**Screening crystals of space group Cmmm that contain nitrogen for a given density**

Using VASP 6.6.1 with PBEsol, we calculate the density of 11 crystals of space group Cmmm that contain nitrogen one at a time until one comes within 0.3 g/cm³ of 6.3 g/cm³.

The candidates and their known mean atomic mass are as follows.

```
candidate  mean atomic mass (u)
ZrHfN                        95
YAlIn2N4                     50
Ta2Nb2CN3                    75
Hf3Nb2WN6                    82
Y2ScAlN4                     38
Mo2Si2CN                     46
Ti3Nb2WN6                    50
YScAlN3                      34
Zr3Nb2WN6                    61
GaInN2                       53
Nb2Al2CN3                    37
```

Looking at earlier results for crystals of space group Cmmm that contain nitrogen, a higher mean atomic mass usually comes with a higher density. The search makes use of this.

1. The search opens with YScAlN3, and its density is 4.8 g/cm³.
2. That is too low, so we turn to a crystal with a higher mean atomic mass: Mo2Si2CN, whose mean atomic mass is 46 u. It gives 6.5 g/cm³.

That makes it the crystal the search was after, and it ends after two runs.